Picking one crystal from point defects in crystals that contain gallium by its substitution energy

Target: a substitution energy of 0.97 eV, within 0.05 eV, among 8 point defects in crystals that contain gallium. Calculations run one candidate at a time, with LDA in Quantum ESPRESSO. The candidates, with change in volume per atom as known from earlier calculations:

```
candidate,crystal structure,defect,change in volume (%)
GaAl3As4,R3m,"Cd-doped, cell of 32 atoms",0.91
MgGa2O4,spinel,"Bi-doped, cell of 28 atoms",6.68
AlGaIn2As4,R3m,"Hg-doped, cell of 32 atoms",0.91
GaInO3,P6_3/mmc,"Sn-doped, cell of 30 atoms",1.24
GaN,Cmc2_1,"Al-doped, +1.2% biaxial strain in the (11-20) plane, cell of 32 atoms",-0.21
GaIn2AsP2,P3m1,"Pb-doped, cell of 24 atoms",3.61
Al4Ga2As5P,P3m1,"Si-doped, cell of 36 atoms",-0.01
GaCuSe2,I-42d,"Pb-doped, cell of 32 atoms",2.90
```

Guide for the choice: in earlier results for point defects in crystals that contain gallium, change in volume per atom and substitution energy mostly rise together, a larger change in volume per atom with a higher substitution energy.

A first calculation for Bi-doped MgGa2O4 gives 7.14 eV.

That is too high, so the next candidate should have a smaller change in volume per atom: Si-doped Al4Ga2As5P, with -0.01 %, which gives 2.04 eV.

Since the value is too high, Al-doped GaN is tried next for its smaller change in volume per atom of -0.21 %. It gives -1.80 eV.

Target 0.97 eV not reached. The rule behind the search and the results to date point to a change in volume per atom between -0.21 % and -0.01 %. No untried candidate lies there. The closest result came from Si-doped Al4Ga2As5P, with 2.04 eV.